The aim is to find, among 11 films with (11-20) faces, a crystal with an ionisation energy of 5.47 eV, to within 0.09 eV. Each candidate is calculated in turn with r2SCAN in VASP. Before these calculations, all structures were relaxed with PBEsol.

Earlier calculations supply the following band gaps for the candidates.

| candidate | crystal structure | film | band gap (eV) |
|---|---|---|---|
| MgCd3Te2S2(11-20) | R3m | 8.7 Å | 2.0 |
| SrAl2Si2(11-20) | P-3m1 | 8.4 Å | 0.6 |
| Mg5Zn5Te4Se6(11-20) | – | 10 Å, Te at the surface | 2.8 |
| Tl3IBr2(11-20) | P-6m2 | 6.8 Å | 2.5 |
| B3PN2(11-20) | P3m1 | 6.9 Å | 0.5 |
| YScN2(11-20) | – | 8 Å, Sc at the surface | 1.5 |
| MgSiN2(11-20) | P3m1 | 9.3 Å | 2.2 |
| Zn4TeS3(11-20) | P3m1 | 3.9 Å | 3.4 |
| Cd2PCl(11-20) | P3m1 | 8.6 Å | 1.2 |
| SiGeSn2(11-20) | R3m | 4.2 Å, H-capped | 2.0 |
| Ge4SnTe2S3(11-20) | R3m | 4.0 Å | 1.3 |

Earlier results for films with (11-20) faces show that those with a larger band gap mostly have a higher ionisation energy. I use this to guide the choice. First, Zn4TeS3(11-20): 6.16 eV. That is too high, so I turn to a crystal with a smaller band gap: Mg5Zn5Te4Se6(11-20), at 2.8 eV. It gives 6.01 eV. Drawing a straight line through the last two points, I expect the target at a band gap of roughly 0.6 eV. I pick SrAl2Si2(11-20) (0.6 eV) and get 3.77 eV. A linear estimate places the target at about 2.3 eV in band gap. Among the remaining crystals, MgSiN2(11-20) (2.2 eV) is nearest. Its result is 4.85 eV. The result is below the target. Next is Tl3IBr2(11-20), whose band gap is larger at 2.5 eV. It gives 5.42 eV. The result is close enough to 5.47 eV. I take this crystal as the answer.